The question for Ti (hcp) is which share of Ti replaced by Al gives a lattice parameter c of 4.683 Å within 0.010 Å. Runs with EAM in LAMMPS settle it. Only the settings 0, 16.7, 83.3 and 100 % can be computed, and the search is restricted to them.

We start at 83.3 % and obtain 4.796 Å.

This is too high, and one run does not show which way to go. A second run at 0 % gives 4.681 Å.

The result is close enough to 4.683 Å, and no further runs are needed.